## Protocol: selecting one of the crystals of space group I-4 by its mean nearest-neighbour distance

The question is which of 11 crystals of space group I-4 has a mean nearest-neighbour distance of 2.6563 Å, within 0.0300 Å. I calculate the mean nearest-neighbour distance for one candidate at a time with LDA in CP2K 2026.2. For every candidate I already have the mean atomic mass:

```
candidate   mean atomic mass (u)
BSbO4                      32.76
GaInCu2S4                  54.98
MgSi2GeN4                  26.14
AlGa4As5                   68.05
AlGaCu2Te4                 91.77
BPS4                       28.34
AlGaCu2Se4                 67.46
MgCdSi2P4                  39.60
Si4GeSnC2                  40.96
AlGaCdTe4                 102.79
Si4SnC5                    29.11
```

Earlier results for crystals of space group I-4 show that those with a higher mean atomic mass mostly have a larger mean nearest-neighbour distance. I use this to guide the choice of the next candidate. I start with MgSi2GeN4. Its mean nearest-neighbour distance comes out as 1.8564 Å. The last value is too low. I continue with AlGaCdTe4, whose mean atomic mass of 102.79 u is higher, and get 2.6406 Å. This crystal is the one I was looking for, so the search ends here.